Question: which biaxial strain in the (010) plane gives Si3Ge2SnN8 (Pm) a band gap of 2.13 eV, to within 0.03 eV? Runs with VASP 6.6.1 at the PBE level settle it. We can run at -2.4, -1.2, 0, +1.2 and +2.4 % and at no other setting.

A first calculation at -2.4 % yields 2.50 eV. Since the first run was already at an end of the range and came out too high, all remaining settings lie on one side. -1.2 % is next and gives 2.45 eV. Right direction, too short a step. Going on to +1.2 % gives 2.14 eV. That matches 2.13 eV within tolerance, so the search stops here, after three runs.